For LiH (rock salt), the aim is to find the pressure at which the elastic constant C12 comes to 13 GPa within 1 GPa. Calculations with LDA, carried out in Quantum ESPRESSO, settle the matter. Runs are possible at no settings other than 0, 5, 10 and 20 GPa, so the question can be answered only to within the spacing of this set.

We begin at 0 GPa, where the calculation gives 10 GPa. Since the first run used a boundary setting and fell short of the target, there was no choice about the direction in which to proceed. The following run, with 10 GPa, gave 19 GPa. The last two runs, joined by a straight line, suggest that the target is reached at about 3.3 GPa. We therefore take 5 GPa, the nearest setting, and obtain 15 GPa. No available setting gives a result within the tolerance. The target 13 GPa falls between the results for the neighbouring settings 0 GPa and 5 GPa, yet both remain too far from it. Of these, 5 GPa comes closest, at 15 GPa. Interpolating linearly between them, the target would be reached near 3.0 GPa.